We sought the pressure at which the volume per atom of Sb2Te2S (R3m) reaches 26.59 Å³ within 0.20 Å³, using PBE+D3 calculations in CP2K 2026.2. Calculations are available only at the following settings: 0, 1.5, 3 and 6 GPa.

The first run, at 0 GPa, gives 29.68 Å³. Because pressure lowers the volume per atom, a value that is too high indicates on which side the target lies. The next run was therefore made at 3 GPa and yielded 27.91 Å³. A linear estimate from the last two results places the target near 5.2 GPa. At the closest available setting, 6 GPa, we obtain 26.68 Å³. The result is within the tolerance, so no further runs were required.

The calculations described above are listed in the following table in the order in which they were performed.

```
pressure (GPa),volume per atom (Å³)
0,29.68
3,27.91
6,26.68
```